The aim here is to find the strain along [001] under uniaxial stress for which Al3InP4 (P-43m) has a uniaxial stress of 0.58 GPa, within 0.07 GPa, using PET-OMAD-S calculations in UPET. Runs are limited to -1, -0.5, +0.5 and +1 %, and no intermediate settings are available.

The initial calculation at −1 % yields −0.64 GPa. So far the value is too low. It is known that more stretching needs more tensile stress. The search therefore moves to −0.5 %, which gives −0.31 GPa.

From the last two runs, a linear estimate puts the target at roughly +0.85 %. The run at +1 %, the nearest available setting, gives 0.71 GPa. The target is bracketed by the runs at −0.5 % and +1 %. A calculation at +0.5 %, in between, yields 0.36 GPa. None of the available settings gives a result within the tolerance of the target value. The target, 0.58 GPa, lies between the results for +0.5 % and +1 %, which are adjacent settings. The closest result is 0.71 GPa, for +1 %, and a straight line between the two results meets the target at about +0.81 %.